## Searching crystals that contain aluminium for a chosen formation energy

We searched 14 crystals that contain aluminium for one with a formation energy of −1.75 eV/atom, within 0.10 eV/atom, computing the formation energy of each candidate in turn with r2SCAN+rVV10 in the unnamed code. For each candidate the volume per atom is already known from earlier calculations:

| candidate | volume per atom (Å³) |
|---|---|
| MgAlGaO4 (Imma) | 9.84 |
| Nb2AlN (P6_3/mmc) | 13.87 |
| CaHfAl2O6 (P4/mmm) | 9.61 |
| Al3Rh2 (P-3m1) | 15.18 |
| AlGaO3 (cubic perovskite) | 9.44 |
| V2AlN (P6_3/mmc) | 11.41 |
| TiTaAl2 (P2/m) | 16.69 |
| Al2CoCu (P4/mmm) | 11.98 |
| Al8Co (I4/mmm) | 14.77 |
| AlIn3O6 (R3) | 11.43 |
| AlBPN (Amm2) | 15.25 |
| AlGaPN (P3m1) | 15.39 |
| Al3GaInP5 (R3m) | 21.33 |
| Al3Co (P6_3/mmc) | 13.69 |

The choice is guided by earlier results for crystals that contain aluminium, in which a larger volume per atom mostly came with a higher formation energy.

We started with Al3Co, which gives −0.37 eV/atom. Since the result is too high, we chose AlGaO3, whose volume per atom is smaller at 9.44 Å³, and obtained −1.76 eV/atom. The result falls within the tolerance, so this is the crystal the search was looking for.